**Share of K replaced by Rb at which K3Ta3B2O12 (P-62m) attains the wanted formation energy**

At which share of K replaced by Rb does the formation energy of K3Ta3B2O12 (P-62m) come to -2.6850 eV/atom, within 0.0020 eV/atom? This is answered by SevenNet-l3i5+D3(BJ) calculations carried out in SevenNet 0.13.0. Calculations can be carried out only at 0, 33.3, 66.7 and 100 %.

The first run, at 0 %, gives -2.6882 eV/atom. A result below the target was obtained at the very first setting, which lay at one end of the range. Only one direction was therefore left open, and 66.7 % was run next, giving -2.6711 eV/atom.

As the target is bracketed by 0 % and 66.7 %, the intermediate setting 33.3 % is taken. It gives -2.6795 eV/atom. The target of -2.6850 eV/atom is bracketed by the adjacent settings 0 % and 33.3 %, neither of which is close enough. The best available result is therefore -2.6882 eV/atom, from 0 %. A straight line between the two results reaches -2.6850 eV/atom at approximately 12 %.